The biaxial strain in the (001) plane at which the density of FeNi6Pt (Pmm2) reaches 11.254 g/cm³, within 0.009 g/cm³, is sought. It is determined by calculations with EAM in LAMMPS 22 Jul 2025. Runs are limited to the following settings: -1.5, -1, -0.5 and 0 %.

The first run, at -1.5 %, gives 11.443 g/cm³. Because stretching a crystal usually lowers its density, a value that is too high indicates on which side the search should continue. Accordingly, -0.5 % is tried next, and 11.321 g/cm³ is obtained.

On a straight line through the last two results the target lies near +0.05 %. This is approximated by 0 %, which gives 11.259 g/cm³. The target of 11.254 g/cm³ is thus reached within the tolerance, and the search ends here.

The following table lists every run mentioned in the preceding text, in the sequence in which the runs were made.

| strain (%) | density (g/cm³) |
|---|---|
| -1.5 | 11.443 |
| -0.5 | 11.321 |
| 0 | 11.259 |